**Adjusting the share of Ca replaced by Mg to set the volume per atom of Ca3N2 (R-3c)**

This search aims to find the share of Ca replaced by Mg at which Ca3N2 (R-3c) attains a volume per atom of 12.741 Å³, to within 0.300 Å³, using LDA calculations in CP2K 2026.2. Runs were possible at 0, 33.3, 50, 83.3 and 100 % and at no other settings, which limits the question to these points.

The search opens with a run at 33.3 %, which gives 15.592 Å³.

Since the value is too high and one point gives no direction, we try 83.3 % next, which yields 12.762 Å³.

This meets the target of 12.741 Å³ within the tolerance, and the search stops.